The task was to find, by calculation with PBE in VASP, the biaxial strain in the (0001) plane at which ScGaN2 (P3m1) has a strain normal to the plane of -2.8 % within 0.4 %. I should say that runs are possible at -3, -1.5, +1.5 and +3 % and at nothing in between.

Starting at -1.5 %, the result was 1.5 %. Up to now the value is too high. It is known that a crystal that is stretched in a plane usually gets thinner across it. Following that, the search moves on to +1.5 %, where the result is -1.7 %.

Drawing a straight line through the last two results puts the target at roughly +2.5 %. The closest setting I could use was +3 %, and it gave -3.7 %. +1.5 % and +3 % are neighbouring settings, and the target of -2.8 % lies between their results, but neither comes within the tolerance. The closer of the two is +3 %, at -3.7 %. A straight line between the two results would reach -2.8 % at about +2.3 %.